To find which of 10 crystals that contain silver has a formation energy of -0.11 eV/atom within 0.02 eV/atom, candidates are calculated one at a time with PBEsol in GPAW. The candidates and their volume per atom, as found in earlier calculations, are as follows.

| candidate | structure | volume per atom (Å³) |
|---|---|---|
| Ga2Ag3Au3 | P-6m2 | 16.622 |
| NaAgHgTe2 | P-4m2 | 29.431 |
| Ga4AgAu | Pmn2_1 | 17.580 |
| In2NiAg | Heusler | 17.067 |
| CuAgIrRu | P3m1 | 13.993 |
| Cs2InAgBr6 | Fm-3m | 32.541 |
| InAgSb2 | P-6m2 | 25.575 |
| AgMo | WC type | 15.854 |
| LaAg2 | cubic Laves | 22.053 |
| Al3CuAg | P3m1 | 16.060 |

Among crystals that contain silver, a larger volume per atom has mostly gone with a lower formation energy in earlier results, and the search uses this as a guide.

For the first candidate, Al3CuAg, the result is -0.07 eV/atom. To bring the value down, a crystal with a larger volume per atom is chosen: Ga2Ag3Au3, at 16.622 Å³. It gives -0.09 eV/atom. With this result the target is met, and the search among the crystals is complete.